### Screening of crystals of space group R3m for a specified maximum zone-centre phonon frequency without LO shift

Among 9 crystals of space group R3m, a crystal with a maximum zone-centre phonon frequency without LO shift of 380 cm⁻¹, within 20 cm⁻¹, was sought by calculating the maximum zone-centre phonon frequency without LO shift of one candidate after another with PET-OMat-S in UPET 0.3.1. The table below lists the candidates together with their bulk modulus, taken from earlier calculations.

```
candidate   bulk modulus (GPa)
Hf2NbMoC4                266.9
WMoGe                    161.5
InBSbP                    68.0
TiMoCN                   271.7
Ga4InP5                   71.3
Ta3Mn3Al2                158.7
Zn7Te5Se2                 44.5
InAu2BiSb2                60.2
Ga3In4AsP6                61.7
```

Among crystals of space group R3m, a higher bulk modulus has in earlier results mostly gone with a higher maximum zone-centre phonon frequency without LO shift, which served as a guide in choosing the next candidate. Starting with Ga3In4AsP6, the calculation gives a maximum zone-centre phonon frequency without LO shift of 350 cm⁻¹. The value being too low, the search turns to Ga4InP5, which has a higher bulk modulus (71.3 GPa). Its calculated value is 372 cm⁻¹. Ga4InP5, at 372 cm⁻¹, fulfils the requirement, completing the search after two runs.